# Matching a required ionisation energy within a set of films with (10-10) faces

We are looking for an ionisation energy of 4.65 eV, within 0.10 eV, among 11 films with (10-10) faces. The ionisation energy is calculated for one crystal at a time, with r2SCAN in the unnamed code.

Earlier calculations give the band gap for each candidate, as listed here.

| candidate | crystal structure | film | band gap (eV) |
|---|---|---|---|
| MgCd5SeS5(10-10) | P31m | 12.4 Å | 2.265 |
| GaAs(10-10) | wurtzite | 7.0 Å | 1.461 |
| Al2S3(10-10) | R-3c | 3.5 Å | 3.486 |
| GeSn(10-10) | P-3m1 | 3.7 Å, H-capped | 0.587 |
| Zn2CdHg3Se3S3(10-10) | P31m | 6.2 Å | 2.065 |
| ZrGe2O6(10-10) | P-31m | 12.7 Å | 3.397 |
| Ge3Sn(10-10) | P-3m1 | 14.4 Å, H-capped | 0.370 |
| CsCaBr3(10-10) | P6_3/mmc | 13.4 Å | 4.930 |
| ThNa2F6(10-10) | P-62m | 20.7 Å | 7.213 |
| SiC(10-10) | P6_3mc | 5.4 Å, H-capped | 3.575 |
| ZnS(10-10) | P6_3mc | 11.1 Å | 1.455 |

To choose the next candidate, we use a trend from earlier results for films with (10-10) faces: where the band gap is larger, the ionisation energy is mostly higher too.

The first candidate is Ge3Sn(10-10). Its ionisation energy comes out as 4.31 eV. Being below the target, the result points to a larger band gap. For ZnS(10-10) (band gap 1.455 eV), the calculation gave 5.35 eV. A linear estimate from the last two results suggests a band gap of roughly 0.725 eV. We take GeSn(10-10), whose band gap of 0.587 eV is nearest, and get 4.62 eV. This crystal meets the target, and we have found it after three runs.